# Finding the share of Hg replaced by Zn that sets the lattice parameter c of Hg4Te3S (Pmm2)

At which share of Hg replaced by Zn does the lattice parameter c of Hg4Te3S (Pmm2) reach 6.240 Å, within 0.010 Å? Calculations with Stillinger-Weber in LAMMPS answer this. Only the values 0, 25, 50, 75 and 100 % can be sampled in the calculations.

The first run, at 0 %, gives 6.343 Å. Run one used the outermost setting, and the value came out too high. The remaining settings are all on one side. The search moved to 25 %. This run gave 6.239 Å. This meets the target of 6.240 Å within the tolerance. The search ends.